For TaNb3W4Mo4 (Cm), we seek the strain along [100] under uniaxial stress at which the density equals 13.240 g/cm³ within 0.010 g/cm³, using PBE calculations in the unnamed code. For reference, the available settings are -3, -1.5, 0, +1.5 and +3 %, and no others.

Starting at 0 %, the calculation gives 13.163 g/cm³. A value that is too low calls for a change of setting, and stretching a crystal usually lowers its density. The next choice is -1.5 %, with a result of 13.235 g/cm³. That is close enough to the target of 13.240 g/cm³, and the search stops here.